## Finding the thickness of a hydrogen-capped film with (110) faces that gives SiC (zinc blende) its wanted minimum direct gap

The task: find the thickness of a hydrogen-capped film with (110) faces that gives SiC (zinc blende) a minimum direct gap of 2.71 eV, within 0.06 eV. We use HSE06@PBE in GPAW. PBEsol provides the relaxed crystal structures that these calculations start from. Only the settings 4.6, 7.7, 10.8 and 13.9 Å are available for a run, and the search stays within them.

A first run at 7.7 Å returns 3.16 eV. The result lies above the target, and one run leaves the direction open. We therefore calculate at 4.6 Å and find 3.87 eV. This moves away from the target. We therefore turn to the other side and try 10.8 Å, which yields 2.85 eV. The direction is right, the step too small. At 13.9 Å, further along, we obtain 2.69 eV. The search ends here, since the result matches 2.71 eV within the tolerance.